### Volume per atom of MoB2 (P6/mmm) as a function of biaxial strain in the (0001) plane

Which biaxial strain in the (0001) plane gives MoB2 (P6/mmm) a volume per atom of 8.452 Å³, within 0.010 Å³? This is found by calculation, with PBEsol in GPAW. The choice is restricted to -3, -2, -1 and 0 %.

Starting at 0 %, the value comes out at 8.624 Å³.

The value so far is too high. Since stretching a crystal usually gives it more volume, the next setting is -1 %, on the side this points to. It gives 8.546 Å³.

The last two runs, joined by a straight line, point to about -2.2 %. The run is made at -2 %, the nearest setting, and gives 8.454 Å³.

That meets the target of 8.452 Å³ within the tolerance, so no further runs are needed.